### Target band gap in crystals of two elements

Using HSE06@PBE in GPAW, the band gap is calculated for candidates from 10 crystals of two elements in turn until one lies within 0.200 eV of 6.199 eV. Geometries come from a prior relaxation with PBEsol. The following table gives the known mean atomic mass of each candidate.

| candidate | structure | mean atomic mass (u) |
|---|---|---|
| HfC | P3m1 | 95.25 |
| SiO2 | C2 | 20.03 |
| Na3As | Fm-3m | 35.97 |
| ZrSe2 | Pca2_1 | 83.06 |
| CO2 | P2_13 | 14.67 |
| Li3Bi | Fm-3m | 57.45 |
| ZnCl2 | Pna2_1 | 45.43 |
| MgCl2 | P6_3/mmc | 31.74 |
| SiGe | Pmma | 50.36 |
| NaH | rock salt | 12.00 |

The candidates are crystals of two elements. For such crystals of two elements, earlier results link a higher mean atomic mass with a smaller band gap in most cases. The choice relies on this link.

The first calculation, for MgCl2, yields a band gap of 4.971 eV.

Since the value is below the target, a crystal with a lower mean atomic mass is chosen next. This is CO2 (14.67 u), which gives 6.065 eV.

The result matches the target of 6.199 eV within the tolerance, so this crystal is the one sought.